Calculations with Stillinger-Weber, done in LAMMPS 22 Jul 2025, are used to find the biaxial strain in the (0001) plane at which the volume per atom of Cd2SeS (P3m1) comes to 27.10 Å³, within a tolerance of 0.04 Å³. For reference, the available settings are 0, +0.75, +1.5 and +2.25 %, and no others.

We begin at +0.75 %, which gives 26.52 Å³.

The value so far is too low. Since stretching a crystal usually gives it more volume, the next run moves to +2.25 %, which gives 27.09 Å³. The result meets the target within the tolerance, which ends the search after two runs.